# In3AsP2 (Cm): solving for the share of In replaced by Al that yields a given density

The question here is at which share of In replaced by Al the density of In3AsP2 (Cm) reaches 4.888 g/cm³, within 0.100 g/cm³. We answer it with PBE calculations in VASP 6.6.1. You can choose from 0, 33.3, 66.7, 83.3 and 100 %. Other settings cannot be run.

Our first setting is 83.3 %, which gives 3.210 g/cm³. Since the result falls short and a single run shows no direction, we check 33.3 % as well. There the value is 4.297 g/cm³. A linear estimate from the last two runs suggests 6 %. The nearest setting on offer is 0 %, and it gives 4.849 g/cm³. Since the value is within the tolerance, the workflow stops at this point.